Here is how I found the thickness of a hydrogen-capped film with (001) faces at which Si (diamond) has a minimum direct gap of 1.00 eV, to within 0.07 eV. All runs were done with LDA in VASP. Bear in mind that the calculations can be set up at 4.1, 6.8, 9.6 and 12.3 Å and at no other settings.

I started at 9.6 Å and got 1.15 eV. It was too high, and without a second point I had no idea which way to go, so I ran 6.8 Å as well, giving 1.52 eV. The value moved away from the target, so the next run was at 12.3 Å, on the opposite side, and came out at 0.96 eV. Since this lies within the tolerance, the search was complete after three runs.